At which strain along [0001] under uniaxial stress does Co3Ge2 (P-6m2) have a volume per atom of 12.898 Å³? A deviation of up to 0.006 Å³ is accepted. The search uses CHGNet 0.3.0 calculations run in the chgnet package. Only the settings -1.5, -0.75, 0, +0.75 and +1.5 % are available for runs.

The first run is made at 0 %. It gives 12.931 Å³.

Status: the value is too high. Known relation: stretching a crystal usually gives it more volume. Next setting: -0.75 %. Result: 12.896 Å³. This lies within the tolerance. The search ends after two runs.